Which of 16 films with (0001) faces has a surface energy of 1.14 J/m², within 0.10 J/m²? The surface energy is calculated with EAM in LAMMPS, one candidate at a time. Table: mean nearest-neighbour distance of each candidate, from earlier calculations.

| candidate | crystal structure | film | mean nearest-neighbour distance (Å) |
|---|---|---|---|
| TaCo3(0001) | R-3m | 10.4 Å | 2.54 |
| WMo2(0001) | CdI2 type | 5.4 Å | 2.65 |
| Re(0001) | P6_3/mmc | 4.5 Å | 2.68 |
| MgAl2(0001) | CdI2 type | 21.5 Å | 2.92 |
| TiW4(0001) | R-3m | 9.2 Å | 2.69 |
| Cu(0001) | P6_3/mmc | 10.5 Å | 2.54 |
| CuAu2(0001) | P-3m1 | 13.2 Å | 2.68 |
| Fe2Ni9Pt(0001) | P-3m1 | 6.2 Å | 2.49 |
| Mg(0001) | hcp | 12.8 Å | 3.15 |
| Ag3Au(0001) | P6_3/mmc | 7.0 Å | 2.83 |
| Fe3Ni2(0001) | R-3m | 4.0 Å | 2.38 |
| Ru(0001) | hcp | 8.6 Å | 2.66 |
| Pd2Pt(0001) | P-3m1 | 20.2 Å | 2.74 |
| Zr(0001) | hcp | 12.9 Å | 3.15 |
| Ag(0001) | hcp | 21.1 Å | 2.86 |
| Al(0001) | P6_3/mmc | 16.2 Å | 2.85 |

In earlier results for films with (0001) faces, mean nearest-neighbour distances and surface energies mostly move in opposite directions: a larger mean nearest-neighbour distance, a lower surface energy. The selection follows this trend. We start with Mg(0001) and obtain 0.36 J/m². The result is below the target. We move to a smaller mean nearest-neighbour distance and take MgAl2(0001) (2.92 Å), which gives 0.62 J/m². The linear estimate is a mean nearest-neighbour distance of about 2.46 Å. Of the remaining candidates, Fe2Ni9Pt(0001) comes closest with 2.49 Å, and it gives 1.72 J/m². From the last two results, a linear estimate puts the target near a mean nearest-neighbour distance of 2.72 Å. The next candidate is therefore Pd2Pt(0001), with 2.74 Å. It gives 1.23 J/m². This crystal matches the target value 1.14 J/m², so the search stops after four runs.